Target: an in-plane stress of 0.58 GPa for Na5BrCl4 (R-3m), within 0.10 GPa. The setting to vary is the biaxial strain in the (0001) plane. All runs use PET-MAD-S 1.6+D3(BJ) in UPET 0.3.1. Settings are fixed in advance. They are -2.4, -1.2, +1.2 and +2.4 %, and runs are possible at these only.

The first run is at -2.4 %. It gives -1.26 GPa. So far the result is too low. Since more stretching needs more tensile stress, the search moves to -1.2 %. That run gives -0.62 GPa.

A straight line through the last two runs reaches the target at about +1.1 %. The nearest available setting is +1.2 %. It gives 0.52 GPa. Result at +1.2 %: 0.52 GPa. It meets the target. The search needed three runs.